# Adjusting strain along [0001] under uniaxial stress to reach a chosen maximum zone-centre phonon frequency without LO shift in Al3AsP2 (P3m1)

Goal: a maximum zone-centre phonon frequency without LO shift of 442.0 cm⁻¹ (tolerance 1.0 cm⁻¹) for Al3AsP2 (P3m1), by adjusting the strain along [0001] under uniaxial stress. Method: PBE in VASP 6.6.1. Calculations can be carried out at -3.6, -2.4, -1.2 and 0 % and at no other setting.

I began with a run at -1.2 %, which gave 433.0 cm⁻¹. With the value too low and only one run done, I chose -3.6 % as a probe. It gave 445.1 cm⁻¹. Since -3.6 % and -1.2 % bracket the target, I tried -2.4 %, between them, and got 439.2 cm⁻¹. I found no setting that gives 442.0 cm⁻¹ within the tolerance. The settings -3.6 % and -2.4 % are adjacent, and their results lie on either side of the target without reaching it. Of the two, -2.4 % comes closest with 439.2 cm⁻¹. Interpolating linearly, the target would be reached at about -3.0 %.

Below I list the complete set of runs described so far, ordered as they were made.

<table>
<tr><th>strain (%)</th><th>max. phonon at Γ, no LO shift (cm⁻¹)</th></tr>
<tr><td>-1.2</td><td>433.0</td></tr>
<tr><td>-3.6</td><td>445.1</td></tr>
<tr><td>-2.4</td><td>439.2</td></tr>
</table>